Tuning the density of Si4GeSn3 (Cm) by biaxial strain in the (001) plane

At which biaxial strain in the (001) plane does the density of Si4GeSn3 (Cm) come to 4.20 g/cm³, within 0.01 g/cm³? I settle this with PBE calculations in Quantum ESPRESSO 7.5. The protocol allows runs at -1.2, 0, +1.2 and +2.4 % and at no other settings.

My first calculation is at 0 %, with a result of 4.28 g/cm³.

The result so far is too high. Since stretching a crystal usually lowers its density, I move to +2.4 %, which gives 4.17 g/cm³.

I estimate the target at about +1.7 % with a straight line through the previous two runs. Running at +1.2 %, the nearest setting, I obtain 4.22 g/cm³.

Between +1.2 % and +2.4 % there is no further setting to try, and the target of 4.20 g/cm³ falls between their results. Neither is within the tolerance. Closest: +1.2 %, giving 4.22 g/cm³. Linear estimate for the target: about +1.7 %.

I list the complete sequence of runs below, in the order in which I performed them.

| strain (%) | density (g/cm³) |
|---|---|
| 0 | 4.28 |
| 2.4 | 4.17 |
| 1.2 | 4.22 |